Target: a maximum zone-centre phonon frequency without LO shift of 780.2 cm⁻¹, within 20.0 cm⁻¹, among 16 crystals that contain carbon. Candidates are computed in turn with PBEsol in the unnamed code.

Each candidate's mean nearest-neighbour distance, taken from earlier calculations:

```
candidate,structure,mean nearest-neighbour distance (Å)
Zr2HfCN2,P3m1,2.27
TiTaWC3,Imm2,2.16
Ta2V2CN,P3m1,2.06
Si7SnC8,Pm,1.89
Ni6Cu2C,Fm-3m,1.99
HfTi2C3,Immm,2.17
TaCr3CN3,P3m1,2.04
Si4C,R3m,2.08
V2GeC,C2/m,2.15
RbSeCF3,P2_1/c,1.73
TiAlC2,P4/mmm,2.14
ZrMo3CN3,Amm2,2.12
Ti3TaC4,Pm-3m,2.17
Ta2Nb4C3,P-3m1,2.18
NbAlPC,P3m1,2.11
MgCO3,R-3c,1.45
```

For crystals that contain carbon, earlier results suggest that the maximum zone-centre phonon frequency without LO shift is mostly lower where the mean nearest-neighbour distance is larger, so the choice follows the mean nearest-neighbour distance.

1. Ta2Nb4C3 comes first. Its maximum zone-centre phonon frequency without LO shift is 647.3 cm⁻¹.
2. To go up, the next choice is Ta2V2CN, whose mean nearest-neighbour distance of 2.06 Å is smaller. It gives 675.8 cm⁻¹.
3. Since the result falls short of the target, the next candidate is chosen with a smaller mean nearest-neighbour distance. This is Si7SnC8, with a mean nearest-neighbour distance of 1.89 Å, and its calculation yields 909.0 cm⁻¹.
4. The linear estimate from the last two results is a mean nearest-neighbour distance of about 1.98 Å. The closest remaining candidate is Ni6Cu2C, at 1.99 Å: 685.4 cm⁻¹.

Search closed without a match. The results so far and the search rule place the wanted crystal at a mean nearest-neighbour distance between 1.89 Å and 1.99 Å, but none of the untried candidates falls in that range. The closest result was that of Ni6Cu2C, at 685.4 cm⁻¹.